## Screening crystals of space group Pmm2 by their bulk modulus

We search among 9 crystals of space group Pmm2 for one whose bulk modulus equals 86.16 GPa to within 4.00 GPa. Each candidate is calculated in turn, using PET-OMAD-S in UPET 0.3.1. Earlier calculations give the volume per atom of each candidate, and these values are listed in the table below.

```
candidate     volume per atom (Å³)
AlIn3Sb3As                   31.53
Sr3SbP                       39.73
AlIn3Sb3P                    30.68
Ga3BSbP3                     19.40
Al4Sb3P                      26.62
TaMoN2                       10.26
Al2In2SbAs2N                 22.55
ZrTiMo2Si4                   15.51
AlIn3Sb3N                    27.34
```

Since earlier results for crystals of space group Pmm2 show that a larger volume per atom mostly goes with a lower bulk modulus, the volume per atom of each candidate serves as a guide in choosing which one to try. The first candidate is Al4Sb3P, and its bulk modulus comes out as 56.28 GPa. Because the last value is too low, the next candidate should have a smaller volume per atom. Al2In2SbAs2N, at 22.55 Å³, is chosen and yields 67.52 GPa. The linear estimate based on the two most recent results is a volume per atom of about 15.80 Å³. ZrTiMo2Si4 comes closest among the remaining crystals, at 15.51 Å³, and gives 150.97 GPa. A straight line through the last two results puts the target at a volume per atom of about 20.98 Å³. Of the candidates left, Ga3BSbP3 comes nearest, at 19.40 Å³, and it gives 83.64 GPa. This crystal is therefore the one the search was looking for.